## Locating a desired density of states near the Fermi level among films that contain carbon

To find a crystal with a density of states near the Fermi level of 0.21 states/eV per atom (tolerance 0.03 states/eV per atom) among 13 films that contain carbon, we calculated candidates individually with PBEsol in VASP 6.6.1.

The mean nearest-neighbour distance of each candidate, known from earlier calculations, is listed in the following table.

| candidate | crystal structure | film | mean nearest-neighbour distance (Å) |
|---|---|---|---|
| ZrHf2CN2(10-10) | P-3m1 | 5.6 Å | 2.06 |
| NbC(11-20) | P6_3/mmc | 6.2 Å | 2.12 |
| ZrMoC2(001) | – | 9 Å, Mo at the surface | 2.11 |
| ZrWC2(11-20) | P-6m2 | 7.6 Å | 2.11 |
| PrNi2B2C(100) | I4/mmm | 7.2 Å | 1.83 |
| ZrC(001) | rock salt | 7.0 Å | 2.28 |
| TaNb2CN2(001) | Immm | 4.7 Å | 2.13 |
| Ta2NbC3(001) | Cmcm | 8.9 Å | 2.13 |
| HfNbC2(110) | P4/mmm | 9.1 Å | 2.19 |
| NbWC(11-20) | P3m1 | 4.6 Å | 2.07 |
| NbVC(11-20) | P3m1 | 6.0 Å | 2.00 |
| Ta2SeC(010) | Imm2 | 8.1 Å | 2.28 |
| Zr3Hf3SiC2N3(010) | Cm | 10.0 Å | 2.18 |

For films that contain carbon, earlier results indicate that the density of states near the Fermi level is mostly lower where the mean nearest-neighbour distance is larger. This served as a guide in the search. The first candidate, ZrHf2CN2(10-10), gives a density of states near the Fermi level of 0.50 states/eV per atom. Next, Zr3Hf3SiC2N3(010) was chosen for its larger mean nearest-neighbour distance of 2.18 Å, since the previous value was too high. It yields 0.37 states/eV per atom. Being too high, the value calls for a larger mean nearest-neighbour distance. For HfNbC2(110), with 2.19 Å, the result is 0.23 states/eV per atom. Since its value matches the target of 0.21 states/eV per atom within the tolerance, this crystal is the one that was looked for.